**Search among films with (010) faces for a wanted ionisation energy**

Calculations with TASK (VASP) were run on one candidate after the other to find which of 10 films with (010) faces has an ionisation energy of 6.765 eV, with a tolerance of 0.100 eV. Before these calculations, the structures had been relaxed with HSE06.

Each candidate's band gap has been obtained in earlier calculations. The values are summarised in the following table.

```
candidate         crystal structure    film  band gap (eV)
Al4GaAsP4(010)                   Cm   3.9 Å           3.08
Mg2CdSe3(010)                    Cc   6.3 Å           3.79
MgSn2Pb2Se5(010)               Imm2  12.0 Å           1.56
GaHO2(010)                     Pnma   7.4 Å           4.40
InAlN2(010)                  Pna2_1  10.0 Å           2.43
NbAlO4(010)                P2_12_12   9.9 Å           3.42
Sr2MgSb2(010)                Cmc2_1   8.8 Å           1.91
CdGeN2(010)                  Pna2_1  13.7 Å           1.95
Cd4HgTe4Se(010)                Imm2  11.4 Å           1.56
Al4Sb2AsP(010)                   Cm  10.4 Å           1.37
```

Among films with (010) faces, a larger band gap has mostly gone with a higher ionisation energy in earlier results, and the choice of candidates follows this trend.

1. To begin, Sr2MgSb2(010) is taken, giving an ionisation energy of 2.957 eV.
2. Since the value falls short, a candidate with a larger band gap comes next. That is GaHO2(010) (4.40 eV), which gives 6.819 eV.

Because this result lies within the tolerance, this crystal is the one sought, identified after two runs.